At which pressure does the lattice parameter a of ScGaIn2O6 (P-6m2) reach 3.381 Å? A deviation of 0.002 Å is allowed. The runs use PET-OMat-S in UPET. The settings at which a calculation may be performed are restricted to 0, 2, 4, 6 and 8 GPa.

The first result is 3.428 Å. It comes from the run at 0 GPa. So far the result was too high. It is known that pressure usually shortens the lattice parameters. That pointed to 4 GPa as the next setting. The run gave 3.403 Å. Draw a straight line through the last two results. It meets the target near 7.5 GPa. The closest setting is 8 GPa, which gives 3.381 Å. This is within the tolerance. The search ends here.